### Effect of strain along [100] under uniaxial stress on the volume per atom of Ta2W2CN3 (Imm2)

The target is a volume per atom of 10.53 Å³ for Ta2W2CN3 (Imm2), within 0.01 Å³. To find the strain along [100] under uniaxial stress that gives it, runs with r2SCAN in VASP were made. Runs are restricted to -1.2, 0, +1.2 and +2.4 %, and no intermediate settings can be computed.

At 0 %, the first run gives 10.60 Å³.

Because stretching a crystal usually gives it more volume, a value that is too high calls for a move toward -1.2 %. The run there gives 10.53 Å³. Since the result falls within the tolerance of the target, the search ends.